### Finding the volume per atom that gives GaP (zinc blende) a chosen pressure

This section searches for the volume per atom that brings the pressure of GaP (zinc blende) to 0.1 GPa, to within 0.2 GPa, using revPBE calculations in the unnamed plane-wave code. The choice is limited to 20.24, 20.645, 21.05 and 21.269 Å³, since these are the only settings at which runs can be made.

At 20.24 Å³, the first run yields 4.0 GPa. It is known that a smaller volume means a higher pressure. As the value obtained so far is too high, the search moves to 21.05 Å³, and the result there is 0.8 GPa.

Drawing a straight line through the two latest points puts the target at roughly 21.23 Å³. At 21.269 Å³, the nearest available setting, the result is 0.0 GPa. The target, 0.1 GPa, is reached within the tolerance, so the search ends.

The runs described so far are gathered below, listed in the order in which they were performed.

| volume per atom (Å³) | pressure (GPa) |
|---|---|
| 20.24 | 4.0 |
| 21.05 | 0.8 |
| 21.269 | 0.0 |